Searching crystals that contain arsenic for a target estimated Vickers hardness

Which of 11 crystals that contain arsenic has an estimated Vickers hardness of 5.27 GPa, within 0.10 GPa? We calculate the estimated Vickers hardness candidate by candidate with MACE-MPA-0 in MACE. The table below lists the formation energy of each candidate from earlier calculations.

```
candidate           formation energy (eV/atom)
Al3AsPN (Cm)                            -0.613
Al3Ga2AsP4 (R3m)                        -0.528
In6AsP2N3 (P3m1)                         0.053
Al2Ga3AsP4 (Cm)                         -0.493
AlGaInAs3 (Imm2)                        -0.343
Al4SbAs2P (Pmm2)                        -0.410
Ga2InAs2P (I-4m2)                       -0.311
In6As3P2N (P31m)                        -0.138
In3AsP2 (Imm2)                          -0.240
GaAl3As4 (P-43m)                        -0.455
Al3InSb2As2 (Amm2)                      -0.246
```

Among crystals that contain arsenic, a higher formation energy has mostly gone together with a lower estimated Vickers hardness in earlier results, and the search makes use of this.

For Ga2InAs2P, the first candidate, we obtain an estimated Vickers hardness of 4.61 GPa. This is too low, so we take a crystal with a lower formation energy next: GaAl3As4, whose formation energy is -0.455 eV/atom. It gives 5.23 GPa. This crystal is the one the search looks for, and the search ends after two runs.